Setting biaxial strain in the (001) plane to obtain a target strain normal to the plane for PbBr2 (rutile)

The question was which biaxial strain in the (001) plane gave PbBr2 (rutile) a strain normal to the plane of -0.72 %, within 0.10 %. It was answered with calculations using MACE-MPA-0+D3(BJ) in MACE. Calculations could be carried out only at -1, -0.5, +0.5 and +1 %.

Starting at +1 %, the calculated value was -1.36 %. Because a crystal that is stretched in a plane usually gets thinner across it, a result that was too low indicated which side to search next. The workflow ran -0.5 % and obtained 0.71 %. A linear estimate from the last two runs put the target at about +0.54 %, so the next run was made at the nearest available setting, +0.5 %. It gave -0.68 %. This met the tolerance, and no further runs were needed. In total, three runs were made.